Calculations with HSE06, performed in VASP, are used to find the biaxial strain in its plane that brings the ionisation energy of GaSe (single layer) to 6.32 eV within 0.01 eV. Structural relaxation was carried out with PBEsol before the calculations reported here. The settings accessible to the calculations are restricted to 0, +1, +2 and +4 %.

The initial run is performed at 0 % and gives 6.38 eV. With the first run placed at the extreme setting and its value too high, all remaining candidates lay on one side. Of these, +1 % was calculated next and yielded 6.33 eV. With 6.33 eV at +1 %, the target is met. In total, two runs were required.